Task: find the pressure at which the minimum direct gap of Mg2Cd4Te3Se3 (P3m1) reaches 1.450 eV, within 0.009 eV. Calculations with GLLB-SC in GPAW 26.7.0 answer this. All structures had been relaxed with PBEsol before these calculations. Calculations can be set up at 0, 1.5, 3 and 6 GPa and at no other settings.

The first run, at 0 GPa, gives 1.375 eV. The opening run at the end of the available range fell short of the target. With one side excluded, 1.5 GPa is tried next. It gives 1.429 eV. Not far enough yet. A run further on, at 3 GPa, gives 1.472 eV. Look at 1.5 GPa and 3 GPa. No other setting lies between them. The target of 1.450 eV falls between their results. But both results miss the tolerance. So the search ends with 1.5 GPa as the closest, at 1.429 eV. Drawing a straight line between the two results gives about 2.2 GPa.